**Choice of biaxial strain in the (0001) plane for a target minimum direct gap in HfSiC2 (R3m)**

At what biaxial strain in the (0001) plane does HfSiC2 (R3m) have a minimum direct gap of 1.336 eV, to within 0.005 eV? I find out with calculations in Quantum ESPRESSO 7.5, using PBE. Only the settings 0, +0.75, +1.5 and +2.25 % are open to calculation.

At 0 % the result is 1.272 eV. I began at an extreme setting, and the value came out too low. That leaves the settings on a single side, and of these I take +1.5 % next. The result is 1.333 eV. This meets the target of 1.336 eV within the tolerance, so no further run is needed.